# Searching over strain along [0001] under uniaxial stress for a target density in NdPt5 (P6/mmm)

Here we search for one setting. What strain along [0001] under uniaxial stress brings the density of NdPt5 (P6/mmm) to 16.45 g/cm³? We accept any result within 0.01 g/cm³. The runs use VASP with PBE. The available settings are -1, 0, +1 and +2 %. No values in between can be computed here.

Run one, at +2 %, gives 16.38 g/cm³. So far the value is too low. Since stretching a crystal usually lowers its density, the search moves to +1 %. That run gives 16.45 g/cm³. This is close enough to the target of 16.45 g/cm³. We stop here.